For Zn2GeSnO6 (R3), the biaxial strain in the (0001) plane is sought at which the minimum direct gap equals 2.033 eV to within 0.030 eV. The calculations employ PBE+rVV10L and were run in VASP. The geometries were not relaxed in the present calculations. They had been relaxed earlier with LDA. Calculations can be carried out only at the following settings: -2.4, -1.2, 0, +1.2 and +2.4 %.

The initial run was made at 0 % and produced 2.189 eV. This value is too high, and a single run does not show in which direction to proceed. A second run was therefore made at -1.2 %, giving 2.304 eV. A straight line through the last two runs reaches the target at about +1.6 %. The nearest available setting is +1.2 %, which gave 2.053 eV. The search is therefore complete, having required three runs in total.